To find the strain along [001] under uniaxial stress that gives AlRu (CsCl type) a mean nearest-neighbour distance of 2.575 Å (within 0.001 Å), we ran a series of r2SCAN calculations in the unnamed plane-wave code. Keep in mind that the calculations are available at -3.6, -2.4, -1.2 and 0 % and at no other settings.

At 0 %, the result is 2.582 Å. At this point the result is too high. It is known that stretching a crystal usually moves its atoms apart. Following that, the next run uses -2.4 %, and the value there is 2.575 Å. That result is close enough to the target, and the search ends.